Search over pressure for a wanted band gap of GaInSb2 (R3m)

What pressure brings the band gap of GaInSb2 (R3m) to 0.82 eV, within 0.03 eV? This was settled by calculations with PBE0, using VASP 6.6.1. Structural relaxation had been carried out beforehand with PBEsol. Only 0, 2, 4 and 8 GPa are available as settings for these runs.

At 8 GPa, the first run gave 1.44 eV.

Since the first run already used an extreme setting and its value came out too high, the search could only continue in one direction. The next run was made at 2 GPa, which gave 1.02 eV.

From a straight line through the last two runs, the target is expected at about −0.9 GPa. The closest available setting is 0 GPa, and it gave 0.82 eV.

At 0 GPa, the value of 0.82 eV meets the target. The search took three runs.